A search is made among 10 films with (11-20) faces for a surface energy of 2.5 J/m², within 0.1 J/m². One candidate at a time is calculated, with PET-OMAD-S+D3(BJ) in UPET 0.3.1. Known mean nearest-neighbour distance of the candidates, from previous calculations:

```
candidate	crystal structure	film	mean nearest-neighbour distance (Å)
Hg5Te2Se2S(11-20)	R3m	6.6 Å	2.6136
AlGa2P3(11-20)	P3m1	5.8 Å	2.3207
Al3Ga2As3P2(11-20)	R3m	7.9 Å	2.3748
AlIn2AsP2(11-20)	P3m1	8.2 Å	2.4425
GaAlN2(11-20)	P3m1	9.5 Å	1.8601
Ga5As4P(11-20)	R3m	6.0 Å	2.3978
Al2CS(11-20)	R3m	6.9 Å	1.9859
Al2PN(11-20)	P3m1	6.9 Å	1.9610
Al2GaAs3(11-20)	P3m1	8.0 Å	2.4276
Al2GaP3(11-20)	P3m1	7.7 Å	2.3212
```

Earlier results for films with (11-20) faces show that those with a larger mean nearest-neighbour distance mostly have a lower surface energy. This was used to guide the choice.

First candidate: AlGa2P3(11-20). Result: 1.3 J/m². Since the last value falls short of the target, a candidate with a smaller mean nearest-neighbour distance is chosen. GaAlN2(11-20) (1.8601 Å) gives 2.5 J/m². This crystal matches the target, so the search is stopped. Total: two runs.